Which biaxial strain in the (001) plane sets the volume per atom of SiO2 (Ima2) to a given value

Calculations with PET-MAD-S 1.6 in UPET were used to find the biaxial strain in the (001) plane at which the volume per atom of SiO2 (Ima2) is 18.09 Å³, within 0.06 Å³. Only -1.6, -0.8, 0, +0.8 and +1.6 % can be run, and nothing in between.

I began at +1.6 % and got 18.42 Å³.

The value so far is too high. Since stretching a crystal usually gives it more volume, the next setting to try is 0 %, which gives 17.76 Å³.

A straight-line estimate through the last two runs gives about +0.80 %. Running the nearest setting, +0.8 %, yields 18.09 Å³.

This meets the target within the tolerance. Total: three runs.